## Steering Y3CF5 (P-62m) towards a target density through the pressure

Calculations with PBEsol, run in SIESTA 5.4.2, are used to find the pressure that brings the density of Y3CF5 (P-62m) to 5.229 g/cm³, allowing 0.020 g/cm³ either way. The choice is limited, as the calculations can be carried out only at 0, 2, 4 and 6 GPa.

We begin at 4 GPa, which yields 5.161 g/cm³. At this point the value is too low. It is well established that pressure raises the density, so 6 GPa is the sensible next step. It gives 5.282 g/cm³. No available setting hits the target. The neighbouring settings 4 GPa and 6 GPa bracket 5.229 g/cm³, yet both miss it by more than the tolerance allows. The nearest result comes from 6 GPa, with 5.282 g/cm³. Interpolating linearly between them puts the target at roughly 5.1 GPa.